**Pressure as a control parameter for the density of ZnCu (CsCl type)**

For ZnCu (CsCl type), the pressure is varied until the density comes within 0.03 g/cm³ of 9.02 g/cm³, with each setting calculated in UPET at the PET-OMAD-S level. The available settings are limited to 0, 2.5, 5 and 10 GPa, and no runs are possible at other values.

Starting at 0 GPa, the first result is 8.70 g/cm³. The next setting is 5 GPa, since the value so far is too low and pressure raises the density. The run with 5 GPa returns 9.03 g/cm³.

With this result inside the tolerance, the search is complete after two runs. For a result of exactly 9.02 g/cm³, interpolation between the runs gives a setting of approximately 4.85 GPa.